The task is to find which of 14 crystals of space group I-42d has a mean nearest-neighbour distance of 2.375 Å, within 0.030 Å. We calculate the mean nearest-neighbour distance for one candidate at a time with SCAN in VASP. Before starting, here is the mean atomic mass of every candidate, taken as known.

```
candidate,mean atomic mass (u)
MgSiP2,29
CaSiN2,24
AlAgTe2,98
MgHgS2,72
ZnGeP2,50
AlAgSe2,73
MgSiAs2,51
BeSiN2,16
SiGe2Sn,73
MgHgSe2,96
CdSiAs2,73
CdGeP2,62
MgSiN2,20
ZnSnSb2,107
```

Earlier results for crystals of space group I-42d show that those with a higher mean atomic mass mostly have a larger mean nearest-neighbour distance. We use this to guide the choice.

Our first candidate, SiGe2Sn, gives a mean nearest-neighbour distance of 2.468 Å. To bring the result down, we choose CdGeP2, whose mean atomic mass of 62 u is lower. Its result is 2.394 Å. This is the crystal we were looking for, so the search stops here.